The question is which share of Cd replaced by Mg brings the lattice parameter b of ZnCd3Te4 (Cm) to 4.4600 Å, within 0.0010 Å. Calculations with LDA in CP2K 2026.2 answer it. Runs are possible only at 0, 33.3, 66.7 and 100 %.

The first run, at 100 %, gives 4.4495 Å.

The first setting lay at the edge of the range. The resulting value was too low. The search could only continue in one direction. It continued with 33.3 %. The value there is 4.4639 Å.

A straight line through the last two results points to roughly 51 %. The next run uses 66.7 %, the nearest setting. It yields 4.4599 Å.

The value falls inside the tolerance. The search took three runs in all.